# Target transverse strain for ZnIn2SnO6 (R3): search over strain along [0001] under uniaxial stress

Calculations with r2SCAN in the unnamed code are used to determine the strain along [0001] under uniaxial stress at which the transverse strain of ZnIn2SnO6 (R3) equals 0.282 %, within 0.060 %. Runs can be performed at -2.4, -1.2, +1.2 and +2.4 %, and at no other setting.

A first calculation at +2.4 % gives -0.546 %. It is known that a crystal that is stretched in one direction usually shrinks across it. As the value was too low, the search moved to -1.2 %, and the result was 0.284 %. This meets the target within the tolerance. In total, two runs were needed.